The task is to find the pressure at which Ge2Sb2Te3S2 (Cm) has a volume per atom of 27.63 Å³, to within 0.20 Å³. The calculations use r2SCAN in GPAW. Our choice is restricted to 0, 2, 4 and 6 GPa, because these are the only settings at which a run can be done.

The first run, at 0 GPa, gives 29.90 Å³. The value so far is too high. Since pressure lowers the volume per atom, the next run uses 4 GPa, which gives 26.20 Å³. From the last two runs, a straight line suggests 2.5 GPa. We take the nearest available setting, 2 GPa, and obtain 27.63 Å³. This matches the target of 27.63 Å³ within the tolerance, so the search stops after three runs.